### Which of the crystals of space group Cm that contain nitrogen has the desired bulk modulus

The target is a bulk modulus of 213.17 GPa, with a tolerance of 9.00 GPa, and the candidates are 12 crystals of space group Cm that contain nitrogen. Their bulk modulus is calculated one by one with PBEsol in the unnamed code.

For each candidate, the formation energy is already known from earlier calculations. These values are listed below.

| candidate | formation energy (eV/atom) |
|---|---|
| Al3Ga2InN6 | −0.89 |
| Ga6P5N | −0.22 |
| AlGa3P2N2 | −0.41 |
| Sc2AlGaN4 | −1.33 |
| Sc2AlInN4 | −1.22 |
| W2PN3 | −0.33 |
| CuAg2Se2C3SN3 | 0.32 |
| B6PN5 | −0.85 |
| Al2Ga3InAs4N2 | −0.36 |
| YSc2AlN4 | −1.69 |
| AlGaInN3 | −0.65 |
| Al5Ga3As4N4 | −0.23 |

For crystals of space group Cm that contain nitrogen, it is known from earlier results that the formation energy and the bulk modulus mostly move in opposite directions: those with a higher formation energy tend to have a lower bulk modulus. This served as a guide in choosing. The search begins with Al2Ga3InAs4N2, for which the calculation gives 92.32 GPa. This is too low, so a crystal with a lower formation energy is tried next: Sc2AlInN4, whose formation energy is −1.22 eV/atom. It gives 208.35 GPa. The result agrees with the target of 213.17 GPa within the tolerance, and the search among the crystals ends here.